The aim of this part of the work was to locate the biaxial strain in the (100) plane for which the mean nearest-neighbour distance of Ba3TiSn2O9 (P4/mmm) equals 2.160 Å within a tolerance of 0.001 Å. The calculations were carried out with PBEsol in VASP 6.6.1. Since runs are possible only at -1.6, -0.8, 0, +0.8 and +1.6 %, the answer is restricted to these values.

Starting at 0 %, we obtain 2.182 Å. It is known that stretching a crystal usually moves its atoms apart. As the current result was too high, this pointed to −0.8 % as the next setting, and the run there gave 2.171 Å.

From a linear estimate through the previous two runs, the target should lie at about −1.60 %. The closest setting that can be used is −1.6 %, and it gives 2.160 Å. This is close enough to the target of 2.160 Å to fall within the tolerance, which ended the search.